**The biaxial strain in the (001) plane at which Cs2SnCl6 (Fm-3m) reaches a set band gap**

Runs with HSE06@PBE in GPAW are used to find the biaxial strain in the (001) plane at which Cs2SnCl6 (Fm-3m) reaches a band gap of 3.79 eV. A deviation of up to 0.01 eV is accepted. The crystal structures had been relaxed with PBEsol before these calculations. Calculations are available only at -3, -2, -1 and 0 %.

Run 1 is at 0 % and gives 3.99 eV. A value that is too high came from the first run. That run used a setting at the end of the range. The remaining candidates all lie on one side. −2 % comes next. The result is 3.86 eV. A straight line through the last two runs reaches the target at about −3.1 %. The nearest available setting is −3 %. It gives 3.79 eV. The result matches the target of 3.79 eV within the tolerance. No further run is needed.